r2SCAN calculations in VASP are used to find, among 14 crystals of space group P-43m that contain sulfur, one with a minimum direct gap of 1.760 eV. A result within 0.100 eV counts as a match. Candidates are calculated one by one. For each candidate, the mean nearest-neighbour distance is known from earlier calculations. The values follow.

| candidate | mean nearest-neighbour distance (Å) |
|---|---|
| ZnCd3S4 | 2.43 |
| Zn4Se3S | 2.39 |
| Be4Se3S | 2.18 |
| Cd4Se3S | 2.60 |
| NbAg3S4 | 2.42 |
| Y4Sb2S3 | 2.82 |
| Mg3ZnS4 | 2.39 |
| ZnHg3S4 | 2.43 |
| Li4SO | 1.85 |
| Zr3HfS8 | 2.53 |
| Cd4TeS3 | 2.60 |
| Au4SO | 2.10 |
| Ag4SO | 2.11 |
| TaCu3S4 | 2.33 |

Within crystals of space group P-43m that contain sulfur, the minimum direct gap is mostly smaller where the mean nearest-neighbour distance is larger. Earlier results show this trend. It guides which candidate comes next.

The first candidate is TaCu3S4. Its minimum direct gap comes out at 2.547 eV. This is too high. A crystal with a larger mean nearest-neighbour distance is next: ZnCd3S4, with 2.43 Å. It gives 1.728 eV. The crystal meets the target. No further candidates are needed.